At which strain along [0001] under uniaxial stress does the band gap of Rb4VGaF12 (P-3m1) come to 2.72 eV, within 0.01 eV? HSE06 calculations in VASP were used to find out. The geometries used were taken from prior relaxations with PBEsol. The available runs covered -3, -1.5, 0, +1.5 and +3 %, and nothing in between or beyond.

At +3 %, the initial run yielded 2.89 eV. The initial setting was at one end of the range, and the result was too high. All remaining candidates lay on one side of it. The next run used +1.5 % and gave 2.83 eV.

A straight line through the last two runs reached the target at about -1.2 %. The nearest available setting was -1.5 %, which gave 2.75 eV. A linear estimate from the last two results put the target at about -2.6 %. The run was made at -3 %, the closest setting, and gave 2.71 eV. The tolerance was met, and the search ended here.